Using HSE06 in VASP, we calculate the minimum direct gap of 15 crystals that contain tin one by one until one reaches 0.6 eV, within 0.1 eV. All structures were first relaxed with r2SCAN. Only then were the listed properties calculated, with a different method. For all candidates the mean atomic mass is known beforehand. The table below gives it.

| candidate | structure | mean atomic mass (u) |
|---|---|---|
| Si2Sn | I4_1/amd | 58 |
| Si3Sn | Pmn2_1 | 51 |
| Si5Ge6Sn | Cm | 58 |
| GeSn3O8 | Cmmm | 46 |
| SiGeSnO6 | P2 | 35 |
| SiSn | zinc blende | 73 |
| TiSn2Pb3O9 | Pm | 70 |
| TaAlSn2O6 | Fm-3m | 54 |
| SnS2 | Fd-3m | 61 |
| NiSnO3 | R3c | 45 |
| MgCdSnO3 | Pmm2 | 51 |
| Ag2HgSnS4 | Ama2 | 83 |
| CsSnBr3 | cubic perovskite | 98 |
| Sr2TiSnO6 | Pmm2 | 44 |
| Hf2TiSnO8 | I-42m | 54 |

For crystals that contain tin, previous results suggest a simple guide: where the mean atomic mass is higher, the minimum direct gap is mostly smaller. The candidates are picked with this in mind. We begin with Sr2TiSnO6. Its minimum direct gap comes out as 4.2 eV. Because this is too high, we try Ag2HgSnS4, which has a higher mean atomic mass (83 u), and obtain 0.7 eV. That is within the tolerance of the target, and this crystal is the one we wanted.